**Selecting from crystals of three elements by band gap**

Among 11 crystals of three elements, we look for a band gap of 3.101 eV, allowing a tolerance of 0.200 eV. The band gap is computed with HSE06 in VASP 6.6.1, one candidate at a time. All structures used here were relaxed beforehand with PBEsol.

The mean atomic mass of each candidate is already known and is listed below.

| candidate | mean atomic mass (u) |
|---|---|
| MgSiSe3 (R3c) | 58 |
| Si3SnO8 (P3) | 28 |
| InAlSb2 (Ima2) | 96 |
| CsK3S6 (Cm) | 44 |
| MgIn2S4 (spinel) | 55 |
| Li5TaO5 (C2/m) | 27 |
| TaVO5 (P-1) | 45 |
| CrNF (Cmmm) | 28 |
| LiBF4 (Cmcm) | 16 |
| Co2NiIr (P4/mmm) | 92 |
| ZnCd2Te3 (P3m1) | 112 |

In crystals of three elements, as earlier results show, those with a higher mean atomic mass mostly have a smaller band gap. The search is directed accordingly. We start with Si3SnO8, which gives 5.326 eV. Since the result is too high, the next candidate should have a higher mean atomic mass. We choose MgIn2S4, with 55 u, and obtain 2.793 eV. This is too low, so a crystal with a lower mean atomic mass comes next: TaVO5, whose mean atomic mass is 45 u. It gives 3.092 eV. This crystal is therefore the one that was sought, and the search ends after three runs.